**The biaxial strain in the (001) plane at which K3AuO (Pm-3m) reaches a target minimum direct gap**

We ask at which biaxial strain in the (001) plane the minimum direct gap of K3AuO (Pm-3m) reaches 0.39 eV within 0.01 eV, and answer this with PBEsol+D3 calculations in SIESTA 5.4.2. We compute this quantity only at -1.5, -1, -0.5 and 0 %.

Starting at 0 %, we obtain a value of 0.44 eV. Because the first run sits at an extreme setting and its value exceeds the target, every remaining candidate lies on one side. The next run uses -0.5 % and yields 0.42 eV. We continue in the same direction to -1 %, because the last step did not go far enough, and obtain 0.39 eV. With this value inside the tolerance around the target of 0.39 eV, the search concludes.